At which biaxial strain in the (0001) plane does the in-plane stress of GaP (wurtzite) reach -1.3 GPa, give or take 0.3 GPa? Calculations with PET-OMAD-S in UPET can answer that. The possible settings are -1.5, -0.75, +0.75 and +1.5 %. Runs at other values are not an option.

The first run, at -1.5 %, gives -2.9 GPa. Physics gives a clear hint here, since more stretching needs more tensile stress. As the value so far is too low, the next step is -0.75 %, which yields -1.4 GPa. With this result inside the tolerance, the search is complete after two runs.